For AlCo (CsCl type), the thickness of a film with (110) faces was sought at which the calculated density of states near the Fermi level equals 0.866 states/eV per atom within 0.020 states/eV per atom. All runs used PBE in Quantum ESPRESSO. At 6, 10.1, 14.1 and 18.1 Å, and at no other setting, runs could be performed.

Starting at 10.1 Å, the calculation yields 0.604 states/eV per atom.
To see which way to move from a value that is too low, the setting is changed to 6 Å, where the result is 0.874 states/eV per atom.
The result meets the target of 0.866 states/eV per atom within the tolerance, which ends the search.